We look for a crystal with a formation energy of -0.3631 eV/atom, within 0.0200 eV/atom, among 10 crystals that contain indium, calculating one candidate after another with PBEsol in GPAW.

What we do know beforehand is the mean atomic mass of every candidate, as follows.

| candidate | structure | mean atomic mass (u) |
|---|---|---|
| Al3InAs4 | Amm2 | 62 |
| GaInS2 | Pmn2_1 | 62 |
| ScInN2 | Pmmn | 47 |
| InAg7S4 | C2/m | 83 |
| InCdBiTe | R3m | 141 |
| InPd4Bi | P-6m2 | 125 |
| InAu3Sn4 | P-3m1 | 148 |
| In4SbAs3 | P3m1 | 101 |
| In2SbN | P4/mmm | 91 |
| InAg4Au2Sn | P3m1 | 132 |

The choice is guided by what earlier results show for crystals that contain indium: those with a higher mean atomic mass mostly also have a higher formation energy.

First up is InAg7S4: its formation energy comes out at -0.0087 eV/atom. The last result is too high. Going to a lower mean atomic mass means ScInN2, with 47 u, and its result is -0.9234 eV/atom. The result falls short, pointing to a crystal with a higher mean atomic mass. We take Al3InAs4, at 62 u, and obtain -0.3613 eV/atom. This crystal is the one the search set out to find.